The task is to find the strain along [100] under uniaxial stress that gives NbWO4 (I-4m2) a mean nearest-neighbour distance of 1.9775 Å, to within 0.0006 Å. The runs use LDA in GPAW. Calculations are available only at the following settings: 0, +0.75, +1.5 and +2.25 %.

At 0 %, the result is 1.9658 Å. The value so far is too low. Since stretching a crystal usually moves its atoms apart, the next run moves to +1.5 %, which gives 1.9735 Å. The linear estimate from the last two runs is about +2.28 %. We take +2.25 %, the nearest setting available, and obtain 1.9776 Å. This lies within the tolerance of the target, so the search ends after three runs.